Searching crystals of space group Cmmm that contain germanium for a wanted density

Among 9 crystals of space group Cmmm that contain germanium, the one with a density of 4.01 g/cm³ is to be found, to within 0.20 g/cm³. The candidates are calculated one at a time in VASP with PBE. Each candidate has a known mean atomic mass, and these values are listed in the following table.

| candidate | mean atomic mass (u) |
|---|---|
| Si6Ge | 34.45 |
| Si3Ge | 39.22 |
| Zr2Ge | 85.03 |
| Ge2F3 | 40.45 |
| TiMoGe4 | 72.39 |
| TaRuGe3 | 99.98 |
| Zn2GeN3 | 40.90 |
| Sc2GeTe5 | 100.07 |
| PdGe | 89.53 |

Among crystals of space group Cmmm that contain germanium, a higher mean atomic mass has mostly been found together with a higher density in earlier results. The search is guided by this rule.

1. The calculation is first made for TiMoGe4, giving 7.63 g/cm³.
2. A lower mean atomic mass should bring the value down, so Si6Ge is chosen, with 34.45 u. Its result is 3.48 g/cm³.
3. A linear estimate from the last two results gives a mean atomic mass of about 39.30 u for the target. Among those left, Si3Ge is nearest with 39.22 u. It gives 4.05 g/cm³.

The target, 4.01 g/cm³, is met within the tolerance, so the search ends with this crystal after three runs.